We ask at which pressure the lattice parameter a of Ca5Se4O (I4/mmm) reaches 3.944 Å within 0.008 Å, and answer this with optB88-vdW calculations in SIESTA 5.4.2. We compute this quantity only at 0, 2, 4 and 8 GPa.

The search begins at 0 GPa, which yields 4.105 Å. Because pressure usually shortens the lattice parameters and the present value is too high, we choose 2 GPa as the next setting. It gives 4.056 Å. Drawing a straight line through the two latest results places the target at about 6.6 GPa. At the nearest setting, 8 GPa, we find 3.944 Å. The result meets the tolerance, and no further runs are needed.